**Dependence of the density of MgAl2O4 (spinel) on share of Al replaced by Ga**

The search determines the share of Al replaced by Ga at which the density of MgAl2O4 (spinel) reaches 4.29 g/cm³ to within 0.08 g/cm³, using SevenNet-l3i5 calculations in SevenNet 0.13.0. The computed data cover only the settings 0, 25, 50, 75 and 100 %.

A first calculation at 100 % yields 5.01 g/cm³.

The next run uses 75 % and gives 4.65 g/cm³. It lies on the only remaining side, because the first run, at an extreme setting, was too high.

A linear estimate places the target at about 50 %. The run at the nearest setting, 50 %, yields 4.27 g/cm³.

This meets the target within the tolerance and concludes the search.